Which biaxial strain in the (010) plane gives GaIn5As6 (Pm) a mean nearest-neighbour distance of 2.605 Å within 0.002 Å? Calculations with PBE in GPAW answer this. No settings other than -1.5, -0.75, 0, +0.75 and +1.5 % can be run.

We start at 0 % and obtain 2.614 Å. The search moves to -1.5 %, because the value is too high and stretching a crystal usually moves its atoms apart. The result there is 2.596 Å. The last two runs, joined by a straight line, point to about -0.75 %. At -0.75 %, the nearest setting available, the result is 2.606 Å. This is within the tolerance, so the search ends after three runs.